At what biaxial strain in the (010) plane does ZnHgS2 (Cm) reach a density of 5.753 g/cm³, within 0.008 g/cm³? To find out, I run calculations with SevenNet-l3i5 in SevenNet. Runs are possible only at the following settings: -1.5, -0.75, 0, +0.75 and +1.5 %.

First run: at 0 %, the value is 5.836 g/cm³.

The value so far is too high. Since stretching a crystal usually lowers its density, the next run moves to +0.75 %, which gives 5.794 g/cm³.

The straight line through the two latest points crosses the target at roughly +1.48 %. At +1.5 %, the nearest setting, the value is 5.750 g/cm³.

That is close enough to the target of 5.753 g/cm³, and the search stops after three runs.